**Screening of crystals that contain vanadium with respect to longitudinal speed of sound**

For a set of 14 crystals that contain vanadium, a candidate with a longitudinal speed of sound of 8.19 km/s, within 0.10 km/s, was sought. The calculations were performed with the unnamed code and PBEsol, one candidate at a time.

The mean atomic mass of each candidate, which is already known, is listed in the following table.

| candidate | structure | mean atomic mass (u) |
|---|---|---|
| Ta2VN3 | P-62m | 75.8 |
| Ti2VC3 | P-3m1 | 30.5 |
| TaV2MoC4 | C2/m | 53.4 |
| V3WSi2C2 | P3m1 | 52.1 |
| V2SnC | P6_3/mmc | 58.2 |
| VCo2 | Immm | 56.3 |
| LaVMo2 | P2/m | 95.4 |
| ZrHf2VN4 | P3m1 | 69.4 |
| V2W3C5 | P-6m2 | 71.3 |
| Li2NbVO6 | R-3 | 25.4 |
| Ta2VC3 | Immm | 74.8 |
| Ti2V2Si4As3P | I4mm | 47.1 |
| ZrTiV2O8 | P1 | 30.7 |
| V3Pd2 | I4/mmm | 73.1 |

Earlier results for crystals that contain vanadium show that those with a higher mean atomic mass mostly have a lower longitudinal speed of sound. This trend was used to guide the choice of candidates.

1. Initially, V2W3C5 was calculated, and its longitudinal speed of sound was found to be 7.36 km/s.
2. The result lay below the target. Accordingly, a candidate with a lower mean atomic mass was selected, namely VCo2 (56.3 u), which gave 6.54 km/s.
3. Contrary to expectation, the value obtained for VCo2 lies further from the target, showing that the mean atomic mass alone does not govern the outcome. The search was continued. As the value was too low, ZrTiV2O8 was taken next because of its lower mean atomic mass of 30.7 u. A value of 7.24 km/s was obtained.
4. This result is too low, so a crystal with a lower mean atomic mass was chosen next: Li2NbVO6, whose mean atomic mass is 25.4 u. It gave 8.16 km/s.

With this value, the crystal sought was found, and no further candidates were examined.